# Which of the crystals of space group Cm that contain selenium meets a target volume per atom

Among 13 crystals of space group Cm that contain selenium, one with a volume per atom of 23.747 Å³ within 0.200 Å³ is the goal. We compute the volume per atom candidate by candidate with PBE+D3(BJ) in Quantum ESPRESSO.

The following table gives the known mean atomic mass of all candidates.

| candidate | mean atomic mass (u) |
|---|---|
| Al2GaIn3Se6 | 78.5 |
| AlInSe2 | 74.9 |
| Sb4Te5Se | 120.4 |
| BiSbSe3 | 113.5 |
| GaAuSeS | 94.4 |
| Bi2Sb2Te3Se3 | 128.1 |
| In6TeSe4S | 97.0 |
| Bi2Sb2Te2Se3S | 118.6 |
| GaInSe2 | 85.6 |
| InSb3Te3Se3 | 110.0 |
| AlGa2In3Se6 | 82.1 |
| Bi2Sb2TeSe4S | 113.7 |
| Bi3Sb3Te6SeS2 | 126.7 |

For crystals of space group Cm that contain selenium, earlier results link a higher mean atomic mass to a larger volume per atom in most cases, and the search relies on this link.

We begin with Bi2Sb2Te3Se3 and obtain 29.738 Å³. Since the value is too high, the search moves to GaInSe2, whose mean atomic mass is lower at 85.6 u. Its result is 24.416 Å³. That is too high, so the next candidate has a lower mean atomic mass: AlGa2In3Se6, at 82.1 u. It gives 24.108 Å³. A linear estimate calls for a mean atomic mass of about 78.0 u. The nearest candidate still untried is Al2GaIn3Se6, at 78.5 u, and its result is 23.727 Å³. The search therefore ends with this crystal, after four runs.